For ZrTiN (Cmmm), the thickness of a film with (010) faces is sought at which the mean nearest-neighbour distance equals 2.1504 Å, with a tolerance of 0.0008 Å. The values are obtained from calculations with SevenNet-l3i5 in SevenNet. For this purpose, computations are limited to the values 3.8, 7.7, 11.5 and 15.4 Å.

A first calculation is carried out at 7.7 Å and returns 2.1418 Å. As the value is too low and the direction of change is not yet known, a second run at 15.4 Å is performed, with a result of 2.1508 Å. This value lies within the tolerance, and the search concludes.